The question was which of 11 crystals that contain oxygen had a refractive index of 2.51, within 0.04. The refractive index was calculated with PBE in Quantum ESPRESSO, one candidate at a time. The crystal structures had been relaxed beforehand with LDA.

Values of the minimum direct gap, known for each candidate from earlier work, are given in the table below.

```
candidate  structure  minimum direct gap (eV)
BaTiO3          P4mm                      2.1
SiO2          P3_221                      6.3
PbTiO3          P4mm                      1.9
HfO2        P4_2/mnm                      4.2
HfSiO4         I-4m2                      4.2
Na3ClO         Pm-3m                      2.3
TiO2        P4_2/mnm                      1.9
TiO2           Fd-3m                      3.4
HfO2        P4_2/nmc                      4.9
SrTiO3          P4mm                      2.3
SnO2          P3_221                      1.6
```

In choosing among the candidates, use was made of earlier results for crystals that contain oxygen: those with a larger minimum direct gap had mostly shown a lower refractive index.

1. Starting with TiO2 (P4_2/mnm), the calculation gave 2.78.
2. The value lay above the target. The next candidate therefore had a larger minimum direct gap: TiO2 (Fd-3m), with 3.4 eV, which gave 1.78.
3. Since the result was too low, the search moved to BaTiO3, a crystal with a smaller minimum direct gap of 2.1 eV. Its value was 2.52.

This crystal matched the target, and the search was complete after three runs.